Here the uniaxial strain along z is varied until the calculated volume per atom of Te (P3_121) lies within 0.03 Å³ of 36.83 Å³. All runs use r2SCAN in the unnamed plane-wave code. Calculations are limited to a fixed set of settings, namely -0.79, 0, +0.72 and +1.05 %.

A first calculation at +0.72 % yields 36.70 Å³.

The latest result is too low. The next setting is taken from the side indicated by the fact that stretching a crystal usually gives it more volume, so the search proceeds to +1.05 %, where the value is 36.82 Å³. This meets the target within the allowed tolerance, and the search ends with two runs in total.